We calculate the density of 12 crystals that contain platinum one by one with EAM in LAMMPS until one reaches 11.689 g/cm³ within 0.200 g/cm³. Each candidate comes with a known mean atomic mass, listed below.

| candidate | mean atomic mass (u) |
|---|---|
| Ni3Pt2 (I4/mmm) | 113.25 |
| Fe2NiPt (Cmmm) | 91.37 |
| Co3Pt2 (C2/m) | 113.39 |
| Fe2Co2Ni2PdPt (R3m) | 81.06 |
| AgPt (Pmmm) | 151.48 |
| Co2Ni9Pt (P4/mmm) | 70.10 |
| Cu2AgPt (C2/m) | 107.51 |
| CoCuPt2 (I-4m2) | 128.16 |
| Fe4Ni2PdPt (P4/mmm) | 80.28 |
| FeCo2Pt (Pmm2) | 92.20 |
| Fe3Pd3Pt2 (P-4m2) | 109.62 |
| Ni6PdPt (Pmm2) | 81.71 |

The choice follows a trend from earlier results for crystals that contain platinum: where the mean atomic mass is higher, the density is mostly higher.

The first candidate is Fe3Pd3Pt2, and its density comes out at 13.581 g/cm³. To bring the value down, we take Fe2NiPt, a crystal with a lower mean atomic mass of 91.37 u. The result is 12.853 g/cm³. The last value lies above the target, so the next candidate needs a lower mean atomic mass. We choose Fe4Ni2PdPt (80.28 u), which gives 11.023 g/cm³. The linear estimate through the last two points is a mean atomic mass of 84.32 u. The nearest candidate still open is Ni6PdPt, with 81.71 u. The result is 11.580 g/cm³. This is the crystal in question, and the search ends after four runs.